The density of Co2Ni3Cu2 (R3m) and the biaxial strain in the (0001) plane needed to hit the target

To see where the density of Co2Ni3Cu2 (R3m) comes to 9.07 g/cm³ within 0.02 g/cm³, I varied the biaxial strain in the (0001) plane and calculated each case with PBE in the unnamed plane-wave code. Of all the settings, only -3, -2, -1 and 0 % are open to me for runs.

I started at 0 % and got 8.94 g/cm³.

The value so far was too low. Since stretching a crystal usually lowers its density, I knew which side to go to, and the next run at -2 % gave 9.20 g/cm³.

A straight line through the last two runs reaches the target at about -1.0 %. The nearest setting I could use was -1 %, and it gave 9.07 g/cm³.

With 9.07 g/cm³ at -1 %, the target of 9.07 g/cm³ is met. Altogether that was three runs.